### Locating the strain along [001] under uniaxial stress at which Pb3Te2S (I4/mmm) reached the desired volume per atom

We sought the strain along [001] under uniaxial stress at which Pb3Te2S (I4/mmm) had a volume per atom of 32.117 Å³, within 0.060 Å³, and answered the question with PET-MAD-S 1.6 in UPET 0.3.1. Only the settings -2.4, -1.2, 0, +1.2 and +2.4 % were open to calculation.

The value obtained in the first run, at 0 %, was 32.407 Å³. Because stretching a crystal usually gives it more volume, and the value up to this point was too high, -2.4 % was taken as the next setting. It yielded 31.749 Å³. The last two runs, joined by a straight line, pointed to about -1.1 %. The next run was therefore made at -1.2 %, the nearest setting available, and gave 32.078 Å³. The result was therefore close enough to the target of 32.117 Å³, and no further runs were made.